Among 12 crystals that contain sulfur, one is sought whose effective hole mass equals 1.30 mₑ to within 0.05 mₑ. Candidates are calculated one by one with LDA in Quantum ESPRESSO. All structures had been relaxed with r2SCAN before these calculations.

Earlier calculations provide the following band gap for the candidates.

| candidate | band gap (eV) |
|---|---|
| Na2GeS3 (Cmc2_1) | 2.19 |
| Hf2Si2SO7 (Cm) | 3.32 |
| Zn4SeS3 (Pmm2) | 1.54 |
| ZnH2SO5 (P-1) | 4.41 |
| CaS2 (I4/mmm) | 1.01 |
| Ag2GeS3 (Cmc2_1) | 0.38 |
| Zr2Si2SO7 (Cm) | 2.72 |
| Mg2Zn2SeS3 (Pmm2) | 1.97 |
| Li2GeS3 (Cmc2_1) | 2.29 |
| La2HSeSF (P3m1) | 1.73 |
| Zn5SeS4 (I-4m2) | 1.62 |
| Pb5Te2SeS2 (I4mm) | 0.57 |

In earlier results for crystals that contain sulfur, the band gap and the effective hole mass mostly rise together: a larger band gap comes with a larger effective hole mass. The search uses this.

1. The first candidate is Hf2Si2SO7. Its effective hole mass comes out as 1.51 mₑ.
2. To bring the value down, a candidate with a smaller band gap is taken: Zr2Si2SO7, at 2.72 eV. The result is 1.57 mₑ.
3. The value for Zr2Si2SO7 went against the rule of thumb, away from the target. This shows that the band gap does not account for everything. The search carries on. Since the value is too high, the search moves to a smaller band gap. Na2GeS3, with 2.19 eV, gives 1.29 mₑ.

This crystal fulfils the condition. The search ends after three runs.